Screening crystals of space group P3m1 that contain sulfur for a chosen minimum direct gap

I looked among 10 crystals of space group P3m1 that contain sulfur for a minimum direct gap of 1.549 eV, within 0.040 eV. The minimum direct gap was calculated for one candidate after another, with LDA in CP2K 2026.2. Values of the formation energy from earlier calculations are available for all candidates. They are listed here.

\begin{tabular}{lr}
\hline
candidate & formation energy (eV/atom) \\
\hline
Zn6SeS5 & -0.89 \\
Pb4TeSeS2 & -0.32 \\
AlBiS3 & -0.71 \\
Ga8Se7S & -0.59 \\
Zn2Cd4Se3S3 & -0.63 \\
Al4TeSe2S & -0.65 \\
Zn5HgS6 & -0.81 \\
MgZn3SeS3 & -0.98 \\
In8Se7S & -0.51 \\
Al8Se7S & -0.75 \\
\hline
\end{tabular}

I relied on a trend seen in earlier results for crystals of space group P3m1 that contain sulfur: where the formation energy is higher, the minimum direct gap mostly falls.

A first run for Zn2Cd4Se3S3 gives 0.554 eV.

Since the result is too low, the next candidate has a lower formation energy. I chose MgZn3SeS3 (-0.98 eV/atom), which gives 1.529 eV.

The candidate MgZn3SeS3 gives 1.529 eV and meets the target of 1.549 eV, after two runs.